The task is to find a crystal with a minimum direct gap of 1.385 eV, within 0.100 eV. There are 14 crystals that contain zinc to choose from. We calculate them one by one with PBEsol in Quantum ESPRESSO 7.5.

For each candidate, earlier calculations provide the volume per atom. The following table collects them.

```
candidate	structure	volume per atom (Å³)
ZnHgS2	P3m1	22.1
Mg5ZnS6	Cmmm	17.1
NaZnSiHO4	P2_12_12_1	11.5
MgZnSiO4	Imma	9.6
MgZn3O4	Imm2	11.2
ZnCd4Se2S3	Imm2	24.8
Zn3CdS4	P-43m	20.5
MgSc4ZnO8	F-43m	11.8
MgZn3O4	Pmm2	11.8
MgZn2S3	P3m1	20.2
ZnGaTlO4	R3m	12.2
ZnCdPbSe3	P3m1	28.9
Zn2AsI	R3m	26.6
Mg6ZnSe7	R-3m	20.0
```

For crystals that contain zinc, earlier results link volume per atom and minimum direct gap. Where the volume per atom is larger, the minimum direct gap is mostly smaller. This helps us pick candidates. Our first choice is NaZnSiHO4. The calculated minimum direct gap is 3.495 eV. This is too high. So we pick a crystal with a larger volume per atom: ZnCd4Se2S3, with 24.8 Å³. It gives 0.657 eV. The straight line through the last two results reaches the target at a volume per atom of about 21.4 Å³, and ZnHgS2 (22.1 Å³) is closest among those left. It gives 0.345 eV. This goes against our guide. The result for ZnHgS2 is further from the target. Clearly the volume per atom does not decide everything. The search goes on. Since the value lies below the target, we move to a smaller volume per atom and take Mg5ZnS6, at 17.1 Å³. It yields 1.608 eV. Linear estimate puts the volume per atom at about 18.0 Å³, so Mg6ZnSe7 (20.0 Å³) is next. It gives 1.411 eV. The result is close enough to 1.385 eV, and the search stops here.